The question is at which strain along [11-20] under uniaxial stress the density of Si4SnC5 (R3m) reaches 4.21 g/cm³, within 0.01 g/cm³. Calculations with PET-OMat-S in UPET answer it. The only settings that can be computed are -1.5, 0, +1.5 and +3 %.

The search starts at 0 %. The result is 4.16 g/cm³.

At this point the value is too low. The relevant fact is that stretching a crystal usually lowers its density. This points to -1.5 % as the next setting. The run gives 4.21 g/cm³.

This is within the tolerance of the target. The search stops here.